## Search among crystals of two elements for a given mean nearest-neighbour distance

The question is which of 11 crystals of two elements has a mean nearest-neighbour distance of 2.5765 Å, within 0.0400 Å. The mean nearest-neighbour distance is calculated for one candidate at a time with PBE in Quantum ESPRESSO.

Already known for all candidates, the mean atomic mass is listed below.

\begin{tabular}{lrr}
\hline
candidate & structure & mean atomic mass (u) \\
\hline
CoAg3 & Cu3Au type & 95.64 \\
LuSi2 & P6/mmm & 77.05 \\
TaAl & P4/mmm & 103.97 \\
Nb3Te4 & P6\_3/m & 112.73 \\
MgPd3 & Cu3Au type & 85.89 \\
TiO2 & P4\_2/nmc & 26.62 \\
GaP & NiAs type & 50.35 \\
AgSb3 & Cu3Au type & 118.29 \\
CuO & zinc blende & 39.77 \\
Si3P4 & P6\_3/m & 29.74 \\
LiAg & NiAs type & 57.41 \\
\hline
\end{tabular}

In earlier results for crystals of two elements, the mean nearest-neighbour distance is mostly larger where the mean atomic mass is higher. This is used to choose the next candidate. A first calculation, for TaAl, yields a mean nearest-neighbour distance of 2.8308 Å. With the result too high, MgPd3 is chosen for its lower mean atomic mass of 85.89 u. It yields 2.8070 Å. This is too high, so a crystal with a lower mean atomic mass is next: LuSi2, with 77.05 u. It gives 2.5798 Å. Its value matches the target of 2.5765 Å within the tolerance, so the search ends here.